From a set of 14 crystals that contain tungsten, a crystal with a Young's modulus of 276.9 GPa, within 10.0 GPa, is to be found by successive PET-OMat-S calculations with UPET. Below, the candidates are given with the formation energy known from earlier calculations.

| candidate | structure | formation energy (eV/atom) |
|---|---|---|
| W2SiGe | Pmmm | 0.35 |
| ZrWN2 | P6_3/mmc | −0.82 |
| TaNbWC3 | Imm2 | −0.31 |
| TiWSi2Ge2 | F222 | −0.27 |
| Ta2W2Mo | Cm | −0.09 |
| TaW2Mo | C2/m | −0.09 |
| NbV2W | Heusler | 0.00 |
| Ti2Fe8WMo | P3m1 | −0.14 |
| WP | I4_1md | −0.37 |
| CoNi2W2Si4 | P3m1 | −0.03 |
| Cr3Ga2W3 | Pmm2 | 0.12 |
| W6Mo | C2/m | 0.00 |
| Hf2W3N5 | P-6m2 | −0.73 |
| Ta2WMoN4 | Amm2 | −0.78 |

Earlier results for crystals that contain tungsten show that a higher formation energy mostly goes with a lower Young's modulus, and this trend is used to guide the choice of candidates.

The search begins with Cr3Ga2W3, for which a Young's modulus of 266.3 GPa is calculated.

As the result is too low, NbV2W is calculated next, its formation energy of 0.00 eV/atom being lower. It yields 68.0 GPa.

This result for NbV2W runs counter to the rule of thumb, so the formation energy cannot be the sole determining factor. The search continues with the remaining candidates. A lower formation energy is sought next because the value is too low, and Hf2W3N5, with a formation energy of −0.73 eV/atom, gives 374.8 GPa.

From a straight line through the two most recent results, a formation energy of about −0.50 eV/atom is expected to meet the target. WP (−0.37 eV/atom) comes closest among those left and gives 280.3 GPa.

This result is within the tolerance, so this crystal was identified as the one sought.